This study searches for the biaxial strain in the (001) plane that brings the in-plane stress of SiSn (rock salt) to 2.555 GPa, to within 0.300 GPa, using PBE calculations in VASP. Runs can be performed at -1.5, -0.75, +0.75 and +1.5 %, and at no settings in between.

A first calculation at -1.5 % returns -3.133 GPa.

At this point the result is too low. It is known that more stretching needs more tensile stress. This points the search toward +0.75 %, where the value is 1.359 GPa.

From the last two runs, a linear estimate puts the target at about +1.35 %. The closest setting available is +1.5 %, and there the result is 2.566 GPa.

The value is close enough to the target, and the search ends after three runs.